This section seeks the biaxial strain in the (110) plane for which LaCo2SiGe (I4mm) attains a mean nearest-neighbour distance of 2.4541 Å, allowing a deviation of 0.0010 Å. The mean nearest-neighbour distance is calculated with PBE using VASP 6.6.1. Runs were possible at -2.25, -1.5, -0.75 and 0 % only, and the discussion below is confined to these settings.

Beginning at 0 %, the first run returns 2.4766 Å. At -1.5 %, the calculation gives 2.4610 Å. This setting was selected because the preceding value was too high and because stretching a crystal usually moves its atoms apart. Drawing a straight line through the two most recent results, the target would be met at approximately -2.16 %. The calculation is therefore made at -2.25 %, the nearest available setting, and gives 2.4535 Å. This lies within the tolerance, and the search therefore ends after three runs.